# Crystals that contain germanium: matching a target minimum direct gap

Among 11 crystals that contain germanium, one with a minimum direct gap of 3.2 eV is sought. The tolerance is 0.1 eV. Candidates are calculated one after the other with rev-vdW-DF2 in VASP. The structures used here come from an earlier relaxation with r2SCAN. The table below gives the known mean atomic mass of each candidate.

| candidate | mean atomic mass (u) |
|---|---|
| HfGeO4 (P321) | 52.5 |
| Si11Ge (P3m1) | 31.8 |
| CdGeO3 (R-3c) | 46.6 |
| Ge6Sn2TeSe7 (Pm) | 84.6 |
| Ge8Te5Se3 (Cm) | 91.0 |
| SiGe3 (P3m1) | 61.5 |
| ZrHfGe2O6 (Pmm2) | 51.1 |
| HfGeO4 (Pmn2_1) | 52.5 |
| Si2GeO6 (C2) | 25.0 |
| HfGeO3 (cubic perovskite) | 59.8 |
| SiGeO4 (P321) | 27.5 |

The candidates are crystals that contain germanium. For such crystals that contain germanium, earlier results link a higher mean atomic mass with a smaller minimum direct gap in most cases. The choice relies on this link.

Si11Ge is calculated first. Its minimum direct gap is 0.9 eV. That is too low. The next candidate has a lower mean atomic mass. It is Si2GeO6, with a mean atomic mass of 25.0 u. It gives 5.0 eV. Linear estimate: the target lies at a mean atomic mass of about 28.0 u. Among those left, SiGeO4 is closest, with 27.5 u. It gives 3.9 eV. No crystal was found. By the guiding rule, the mean atomic mass should lie between 27.5 u and 31.8 u. None of the remaining candidates has a mean atomic mass in that window. The nearest value was 3.9 eV, for SiGeO4. The target was 3.2 eV.